Biaxial strain in the (001) plane and the minimum direct gap of MgCl2 (rutile)

The search described here concerns the biaxial strain in the (001) plane at which the minimum direct gap of MgCl2 (rutile) attains 4.44 eV, allowing a deviation of 0.01 eV. It relies on calculations with PBEsol, run in FLEUR MaX-R8.1. The atomic positions and cell shapes were taken from earlier relaxations carried out with PBE. Calculations can be performed only at the following settings: -2, -1, 0, +1 and +2 %.

At 0 %, the first run produces a value of 4.36 eV. The value falls short of the target, but one run gives no indication of the direction to take. A second run at +2 % gives 4.31 eV. A linear estimate based on the last two results places the target near -3.2 %. The run is therefore made at -2 %, the closest available setting, and yields 4.43 eV. The run at -2 %, giving 4.43 eV, satisfies the target of 4.44 eV after three runs.